# Searching among crystals that contain aluminium for a target density

Here the search runs over 10 crystals that contain aluminium, seeking a density of 6.2 g/cm³ within 0.2 g/cm³. We compute one candidate at a time, with PBE in GPAW 26.7.0. We already have the mean atomic mass for all candidates. These values are listed here.

| candidate | structure | mean atomic mass (u) |
|---|---|---|
| AlCo2Ir | P4/mmm | 84.3 |
| AlCuH4 | Cmmm | 15.8 |
| AlGa5As4P2 | R3 | 61.4 |
| Al2GaAs3 | Imm2 | 58.1 |
| YAlAu | half-Heusler | 104.3 |
| Al2NiAg | P-6m2 | 55.1 |
| Al3NiAg2 | P4/mmm | 59.2 |
| Al4As3P | P-43m | 45.5 |
| TaAl6Cu2Mo2 | Cm | 60.2 |
| Al5In | C2/m | 41.6 |

We choose with a rule drawn from earlier results for crystals that contain aluminium: a higher mean atomic mass mostly means a higher density. We calculate AlCo2Ir first and obtain 11.4 g/cm³. The result lies above the target. We therefore move to Al5In, with a lower mean atomic mass of 41.6 u, and obtain 3.8 g/cm³. From a straight line through the last two results, the target should lie at a mean atomic mass of about 55.1 u. Among the remaining crystals, Al2NiAg is closest with 55.1 u. Its result is 6.2 g/cm³. Since the result lies within the tolerance, this is the crystal sought and no further candidates need checking.